Question: at which share of Se replaced by S does the lattice parameter a of ScSbTe2Se (single layer) reach 4.0678 Å, within 0.0030 Å? Calculations with PBEsol in VASP are used to answer it. Runs are available only at 0, 33.3, 66.7 and 100 %.

Run 1 was made at 66.7 % and gave 4.0260 Å. A second point is needed to find the direction, as the value is too low. At 0 % it is 4.0668 Å. This lies within tolerance of the target of 4.0678 Å, and the search ends after two runs.